### Selection of a crystal by formation energy from crystals of space group Cm

Target: a formation energy of -1.33 eV/atom, within 0.08 eV/atom, among 14 crystals of space group Cm. Each candidate is calculated in turn with MACE-MPA-0 in MACE 0.3.16.

Earlier calculations provide the mean nearest-neighbour distances below for the candidates.

```
candidate     mean nearest-neighbour distance (Å)
AlGa2InSbAs3                               2.5259
Mg3Zn2CuO6                                 1.9844
CrMoN2                                     2.0755
Si5GeSn2C2                                 2.0985
Ti2TaN3                                    2.1506
Co3RuSi2Ge2                                2.3729
GeSn5O6                                    2.1881
AlGa3Sb3As                                 2.5877
Zr3Hf4TiO4                                 2.2600
Zn4TeS3                                    2.4035
Si3Ge13                                    2.4383
AlGaIn2Se6                                 2.5572
Y2TiSiO7                                   1.8187
HfFe5Ge2Sn2                                2.5410
```

In crystals of space group Cm, earlier results link a larger mean nearest-neighbour distance mostly to a higher formation energy. This trend guides which candidate comes next.

We start with Co3RuSi2Ge2, which gives -0.33 eV/atom. This is too high, so a crystal with a smaller mean nearest-neighbour distance is next: Ti2TaN3, at 2.1506 Å. It gives -1.34 eV/atom. This is within tolerance of the target, -1.33 eV/atom, so this crystal is the one sought. The search took two runs.